### LaCuS2 (P2_1/c): setting the density by changing the pressure

For LaCuS2 (P2_1/c), the pressure is changed until the density is 5.584 g/cm³, within 0.050 g/cm³. All runs are done with PBEsol in VASP. Only the values 0, 4, 8 and 16 GPa can be sampled in the calculations.

At 16 GPa, the first run gives 6.540 g/cm³. The value so far is too high. We know that pressure raises the density. The next run therefore used 8 GPa. It gave 6.106 g/cm³. From a straight line through the last two points, the target lies at about -1.6 GPa. The run at 0 GPa gives 5.587 g/cm³. This value is close enough to the target. The search is complete after three runs.